To find the biaxial strain in the (001) plane that brings the mean nearest-neighbour distance of TaSbO5 (P2/m) to 1.9237 Å within 0.0020 Å, runs with PET-MAD-S 1.6 in UPET are made at several settings. Runs could be performed at -2.4, -1.2, 0, +1.2 and +2.4 % and at no other settings.

Starting at −1.2 %, the value obtained is 1.9326 Å. Here the value was too high, and stretching a crystal usually moves its atoms apart. The next setting chosen on that basis was −2.4 %, giving 1.9230 Å. The result falls within the tolerance, which concluded the search.